Screening crystals of four elements by longitudinal speed of sound

I searched 13 crystals of four elements for a longitudinal speed of sound of 7.830 km/s, allowing 0.080 km/s either way, calculating one candidate at a time with PET-OMat-S in UPET.

For reference, this table shows the volume per atom of each candidate from earlier calculations.

```
candidate     structure  volume per atom (Å³)
Nb2WCN2            Amm2                 10.96
Pd2PtIrSi4           Pm                 15.00
In2Ni3Cu3Sb2       Pmm2                 16.62
Al3CoNiIr          P4mm                 12.50
AlGa2AsP2          Imm2                 21.75
FeCoNiCu           Pmm2                 11.26
Hf3TaSiGe          Ama2                 18.36
ScGaCu2Se4          I-4                 23.63
Mn6Cd2CN         P4/mmm                 12.83
ZnCd6HgSe8           P1                 29.16
AlGaSbAs            R3m                 26.68
HfNiPd2Si4           Pm                 15.15
Si3Ge5SnPb           Cm                 25.36
```

I chose candidates using a trend from earlier results for crystals of four elements. Within this group, a larger volume per atom is mostly accompanied by a lower longitudinal speed of sound.

1. For the first candidate, HfNiPd2Si4, I obtained 4.976 km/s.
2. To bring the value up, I turned to a crystal with a smaller volume per atom. That was Nb2WCN2, at 10.96 Å³, which gave 7.788 km/s.

The value is close enough to 7.830 km/s, so this crystal is the one I wanted, found after two runs.